Target: a transverse strain of 0.60 % ± 0.06 % for SrCaTeS (R3m). Setting varied: strain along [0001] under uniaxial stress. Method: PBE in SIESTA. Runs are available only at -2, -1, +1 and +2 %.

A first calculation at -1 % yields 0.28 %. The last result is too low. Given that a crystal that is stretched in one direction usually shrinks across it, the search continues with -2 %. The result there is 0.57 %. The value falls inside the tolerance, and the search ends here.